For Cd2SiGeP4 (I-4), the share of P replaced by As is varied until the lattice parameter a equals 5.6772 Å within 0.0100 Å. All runs use PET-OMAD-S in UPET 0.3.1. No settings other than 0, 25, 50, 75 and 100 % are available for runs.

The first run is made at 50 %. Result: 5.7894 Å.

This lies above the target. For a second point, the run at 0 % gives 5.6812 Å.

The target is reached within the tolerance, and the search is stopped.